# BN (zinc blende): finding the strain along [110] under uniaxial stress that gives the wanted volume per atom

The task is to find the strain along [110] under uniaxial stress that brings the volume per atom of BN (zinc blende) to 5.855 Å³, within 0.010 Å³. Calculations with MACE-MPA-0+D3(BJ) in MACE answer it. At present the workflow accepts just the settings -2.4, -1.2, 0, +1.2 and +2.4 %.

We begin with a run at 0 %, which gives 5.904 Å³. The result so far is too high. Since stretching a crystal usually gives it more volume, the search moves to −1.2 %, which gives 5.851 Å³. This lies within the tolerance, and the search closes after two runs. An interpolation between the runs puts the exact value of 5.855 Å³ at about −1.11 %.